# Control of the in-plane stress of NiCu (R-3m) through the biaxial strain in the (0001) plane

This section finds the biaxial strain in the (0001) plane that gives NiCu (R-3m) an in-plane stress of 5.22 GPa, within 0.70 GPa. All runs used EAM as implemented in LAMMPS 22 Jul 2025. Only -2, -1, +1 and +2 % are available as settings for the runs.

At -2 %, the result is -7.86 GPa. The current result is too low. Because more stretching needs more tensile stress, the search moved to +1 %, which gave 3.03 GPa.

From a straight line through the last two results, the target lies at about +1.6 %. At +2 %, the closest setting, the value is 5.64 GPa. This meets the target within the tolerance. The search required three runs.

The table below lists all runs in the order in which they were made.

<table>
<tr><th>strain (%)</th><th>in-plane stress (GPa)</th></tr>
<tr><td>-2</td><td>-7.86</td></tr>
<tr><td>1</td><td>3.03</td></tr>
<tr><td>2</td><td>5.64</td></tr>
</table>